### Finding the biaxial strain in the (0001) plane that gives MgI2 (CdI2 type) a chosen band gap

The question is at which biaxial strain in the (0001) plane the band gap of MgI2 (CdI2 type) reaches 3.31 eV, within 0.01 eV. Calculations with optB88-vdW in SIESTA are used to answer it. No settings other than -1.6, -0.8, 0, +0.8 and +1.6 % can be run.

A first run at 0 % gives 3.40 eV. Since the value is too high and one run gives no trend, a further run follows at +1.6 %. It gives 3.27 eV. Drawing a straight line through the two latest points places the target near +1.11 %. The run is made at +0.8 %, the nearest available setting, and gives 3.33 eV. The neighbouring settings +0.8 % and +1.6 % bracket the target of 3.31 eV. Neither result lies within the tolerance. The closer of the two is +0.8 %, with 3.33 eV. A straight line between the two results reaches the target at about +1.07 %.